The task is to find, among 14 crystals that contain ruthenium, one with a density of states near the Fermi level of 0.440 states/eV per atom within 0.040 states/eV per atom. The density of states near the Fermi level is calculated with LDA (VWN) in FLEUR, candidate by candidate. Structures come from an earlier relaxation with r2SCAN. Each candidate's mean atomic mass is known beforehand:

| candidate | mean atomic mass (u) |
|---|---|
| AlGaRu2 (Heusler) | 74.7 |
| Ti3Ru4 (I4/mmm) | 78.3 |
| TiTaRu2 (P4/mmm) | 107.7 |
| Al2Ru (antifluorite) | 51.7 |
| V5Ru (Cmmm) | 59.3 |
| NiRu (P4/mmm) | 79.9 |
| SrCaRu2O6 (P4/mmm) | 42.6 |
| TaAlRhRu (P4mm) | 103.0 |
| Ru3Si2 (P-6m2) | 71.9 |
| AlRuBi2O6 (R-3) | 64.2 |
| PdRuGe (P4/nmm) | 93.4 |
| RuSiO4 (Cmmm) | 32.2 |
| CrRuWN3 (P3m1) | 63.2 |
| RuMoN2 (R-3m) | 56.3 |

Earlier results show that for crystals that contain ruthenium the mean atomic mass and the density of states near the Fermi level mostly rise together: a higher mean atomic mass, a higher density of states near the Fermi level. The choice follows this rule.

The first candidate is RuSiO4, with a density of states near the Fermi level of 0.396 states/eV per atom. Too low. We move to a higher mean atomic mass and take Al2Ru (51.7 u), which gives 0.413 states/eV per atom. The target of 0.440 states/eV per atom is met, and the search ends with this crystal.